## Which biaxial strain in the (010) plane gives Cd2TeS (Cm) the minimum direct gap we want

The question is at which biaxial strain in the (010) plane the minimum direct gap of Cd2TeS (Cm) reaches 0.249 eV, within 0.020 eV. I answered it with r2SCAN calculations in VASP. Any run would have to use one of 0, +1, +2 and +3 %.

At +1 %, the first result is 0.477 eV. That is too high. One run doesn't show which way to go, so I made a second one at 0 %. It gives 0.582 eV. A linear estimate through the last two runs points to about +3.2 %. +3 % is the nearest setting available, and it gives 0.254 eV. That result meets the target within the tolerance. No further runs are needed.